**Finding the pressure that gives Sr2CaF6 (Immm) a chosen density**

We want to find the pressure at which Sr2CaF6 (Immm) has a density of 4.47 g/cm³, give or take 0.03 g/cm³. To do so, we run calculations with SevenNet-l3i5 in SevenNet 0.13.0. It helps to keep in mind that the calculations cover just 0, 5, 10 and 15 GPa, and nothing beyond these settings.

A first calculation at 10 GPa yields 4.28 g/cm³.

It is known that pressure raises the density. Because the result obtained so far is too low, the next run uses 15 GPa, and it yields 4.46 g/cm³.

The value now falls within the accepted range around the target, so the search is complete after two runs.